# Crystals that contain selenium screened for a target band gap

This search covers 15 crystals that contain selenium. The goal is a band gap of 0.453 eV, within 0.050 eV. Candidates are calculated one at a time with PBEsol+D3(BJ) in GPAW. Before these calculations, all structures were relaxed with r2SCAN+D3(BJ). The mean atomic mass is already known for each candidate. The table lists it.

| candidate | mean atomic mass (u) |
|---|---|
| Bi3Sb3Se4S2 (P3m1) | 114 |
| Ga2In2Te2SeS (Cm) | 92 |
| In4Se3S (P3m1) | 91 |
| Ga2Ag2TeSe3 (P3m1) | 90 |
| In8Te2Se3S3 (Cm) | 94 |
| H2Se6C7 (P-1) | 37 |
| In2TeSe (P-6m2) | 109 |
| BiSbSe3 (Cm) | 114 |
| SiSe2 (Ibam) | 62 |
| AlSe (C2/m) | 53 |
| BeSe (NiAs type) | 44 |
| GaBiTeSe2 (P3m1) | 113 |
| Sn3Se4S2 (P3m1) | 82 |
| Al2TeSe (P-6m2) | 65 |
| Ga3InSe4 (Cm) | 80 |

Earlier data on crystals that contain selenium help here. In these, the band gap is mostly smaller where the mean atomic mass is higher. This tells us which candidate to try.

1. First comes Ga3InSe4. The calculated band gap is 0.625 eV.
2. We are above the target. Next is In4Se3S, with a higher mean atomic mass of 91 u. Its result is 0.424 eV.

This is the crystal we were looking for. The search stops here.